Here's a search for the pressure at which WMoO5 (I4mm) has a lattice parameter c of 8.885 Å (tolerance 0.100 Å). All runs are PET-OMAD-S, done in UPET 0.3.1. Keep in mind that runs are only possible at 0, 5, 10, 15 and 20 GPa, so the answer has to be one of those settings.

The first setting tried is 5 GPa, which gives 8.654 Å.
The current value is too low, and pressure usually shortens the lattice parameters. That makes 0 GPa the sensible next step. It gave 8.910 Å.
That's within the tolerance, so the search is done.
Between the calculated settings, interpolation puts exactly 8.885 Å at around 0.49 GPa.